### Minimum direct gap across crystals of three elements: finding a match to the target

The aim is to find, among 11 crystals of three elements, a crystal whose minimum direct gap is 1.5 eV to within 0.1 eV. Each candidate is calculated in turn with r2SCAN using VASP 6.6.1. From earlier calculations, the formation energy of each candidate is already known:

| candidate | structure | formation energy (eV/atom) |
|---|---|---|
| Ca2SnO4 | Pbam | -2.7603 |
| Sc2Sn2O7 | C2/m | -2.6318 |
| Ca2MgTe3 | P-3m1 | -1.5934 |
| Y4Sb2S3 | P-43m | -1.2664 |
| Mg3ZnO4 | P3m1 | -2.5939 |
| VTl3Se4 | I-43m | -0.6596 |
| Cs3AuSe | P6_3/mmc | -0.7153 |
| Ag3SBr | Fmm2 | -0.2801 |
| K2PdF4 | P4/mmm | -2.4000 |
| Zn4Se3S | P-43m | -0.8741 |
| CuBiO2 | Pma2 | -0.7710 |

Earlier results for crystals of three elements show that those with a higher formation energy mostly have a smaller minimum direct gap, which helps guide the choice of the next candidate. The search begins with Sc2Sn2O7, for which the minimum direct gap is 3.6 eV. That is too high, so the next candidate should have a formation energy that is higher: Cs3AuSe, with -0.7153 eV/atom. It gives 2.1 eV. Being too high, this calls for a candidate with a formation energy that is higher. Ag3SBr, at -0.2801 eV/atom, gives 1.5 eV. This is the one we were after, which ends the search after three runs.